Dependence of the density of Si6SnC7 (R3m) on strain along [1-100] under uniaxial stress

The question is which strain along [1-100] under uniaxial stress gives Si6SnC7 (R3m) a density of 4.01 g/cm³, allowing 0.01 g/cm³. It is settled by PBEsol calculations in VASP. Calculations are available only at the following settings: -3, -1.5, 0, +1.5 and +3 %.

The first run, at 0 %, gives 3.97 g/cm³. It is known that stretching a crystal usually lowers its density. With the current value too low, the next run uses -3 % and yields 4.05 g/cm³. On a straight line through the previous two results the target falls at about -1.5 %. Running at -1.5 %, the nearest setting, gives 4.01 g/cm³. The search is complete after three runs, since the result lies within the tolerance.

The runs described above are listed below in the order in which they were made.

\begin{tabular}{lr}
\hline
strain (\%) & density (g/cm³) \\
\hline
0 & 3.97 \\
-3 & 4.05 \\
-1.5 & 4.01 \\
\hline
\end{tabular}